This search runs through 15 crystals that contain zinc one at a time, calculating the formation energy with MACE-MPA-0+D3(BJ) in MACE 0.3.16, until one gives -1.0055 eV/atom within 0.1000 eV/atom. Known values of the mean nearest-neighbour distance, from previous calculations, for all candidates:

```
candidate,mean nearest-neighbour distance (Å)
Cs2Zn3SN2 (P6/mmm),2.4116
MgZnO2 (Pna2_1),1.9705
ZnHg2Te2S (P3m1),2.6546
ZnAlInO4 (R3m),1.9584
Cs2Zn3TeN2 (P6/mmm),2.4302
Mg3Zn2CdO6 (P3m1),1.9898
Mg3Zn5O8 (Pm),1.9523
La2ZrZnO6 (Fm-3m),2.1833
ZnGe3O7 (C2),1.7888
Zn2CdHgSe3S (Pm),2.4710
MgZnSe2 (P-4m2),2.5022
Sc2ZnO4 (spinel),2.0551
MgZn3Si2Sn2O12 (R3),1.8866
ZnCu2GeTe4 (I-4),2.5718
MgZnBr4 (P2/m),2.6404
```

Earlier results for crystals that contain zinc show that those with a larger mean nearest-neighbour distance mostly have a higher formation energy. This guides the choice of candidates.

The first candidate is MgZn3Si2Sn2O12. Its formation energy comes out as -2.1671 eV/atom.

The value is too low. The candidate La2ZrZnO6 has a larger mean nearest-neighbour distance, 2.1833 Å, and its result is -3.0153 eV/atom.

La2ZrZnO6 moved the value away from the target. The mean nearest-neighbour distance is therefore not the only factor, and the search continues. Since the value is below the target, the search moves to a larger mean nearest-neighbour distance. ZnHg2Te2S, at 2.6546 Å, yields -0.1763 eV/atom.

The last two results define a straight line that reaches the target at a mean nearest-neighbour distance of about 2.5169 Å. The next candidate, MgZnSe2 (2.5022 Å), gives -0.9571 eV/atom.

The crystal meets the criterion, so no further candidate is needed. Total: four runs.